Looking for a crystal with a chosen band gap among crystals of three elements

In this part I wanted to find out which of 9 crystals of three elements has a band gap of 3.85 eV, within 0.40 eV. I calculated the band gap for one candidate at a time with G0W0@LDA in ABINIT 10.8.3. The crystal structures used here had already been relaxed with PBE. For every candidate the mean atomic mass was known beforehand, as shown in the table.

| candidate | structure | mean atomic mass (u) |
|---|---|---|
| NaMgF3 | cubic perovskite | 21 |
| KMgF3 | cubic perovskite | 24 |
| ScInN2 | P4/mmm | 47 |
| LiCdF3 | cubic perovskite | 35 |
| RbMgF3 | cubic perovskite | 33 |
| YAlN2 | P4/mmm | 36 |
| Mg2PBr | P3m1 | 40 |
| HfSiO4 | Cmmm | 45 |
| ZnPb2S3 | P3m1 | 96 |

Among crystals of three elements, a higher mean atomic mass mostly goes with a smaller band gap, according to earlier results. This helped me decide which candidate to try. I started with ZnPb2S3, which gave 1.66 eV. To bring the result up, I went to ScInN2, which has a lower mean atomic mass (47 u). Its result was 1.04 eV. With ScInN2, the search moved away from the target instead of closer, so the mean atomic mass is not all that counts. I still went on with the search. To bring the result up, I went to RbMgF3, which has a lower mean atomic mass (33 u). Its result was 11.09 eV. A linear estimate from the last two results pointed to a mean atomic mass of about 43 u. I picked HfSiO4, with 45 u, as the closest remaining crystal and obtained 3.98 eV. So this is the crystal I was searching for, and I stopped at this point.